Aim of this experiment: find, among 8 crystals with the cubic perovskite structure that contain iodine, one with a formation energy of −0.48 eV/atom (tolerance 0.04 eV/atom). Method: TPSS in VASP 6.6.1, one candidate after the other.

We begin from values obtained in earlier calculations. The volume per atom of each candidate is shown below.

```
candidate  volume per atom (Å³)
CsSnI3                   49.985
TlGeI3                   39.699
KGeI3                    40.870
CsSrI3                   54.800
CsBaI3                   63.340
NaGeI3                   39.926
RbGeI3                   41.367
CsPbI3                   52.441
```

For crystals with the cubic perovskite structure that contain iodine, earlier results indicate that the formation energy is mostly lower when the volume per atom is larger. The next candidate is chosen with this in mind.

Run 1: RbGeI3, which gives −0.91 eV/atom. Since we are below the target, we move to a smaller volume per atom. TlGeI3, at 39.699 Å³, gives −0.48 eV/atom. The search ends with TlGeI3, whose value of −0.48 eV/atom meets the target of −0.48 eV/atom, after two runs.